Sought: the strain along [11-20] under uniaxial stress that brings the minimum direct gap of AlGa2As3 (P3m1) to 1.170 eV, within 0.006 eV. Each run uses G0W0@PBE in ABINIT. The calculations start from structures already relaxed with PBEsol. Only the settings -1, 0, +1 and +2 % are available for calculation, and no values in between can be run.

At 0 %, the first calculation gives 1.155 eV.

That is too low, and one run does not show which way to go, so a second run follows at +2 %. It gives 1.009 eV.

That moved away from the target. The next run is on the other side, at −1 %, and gives 1.170 eV.

That result is within the tolerance, and the search stops after three runs.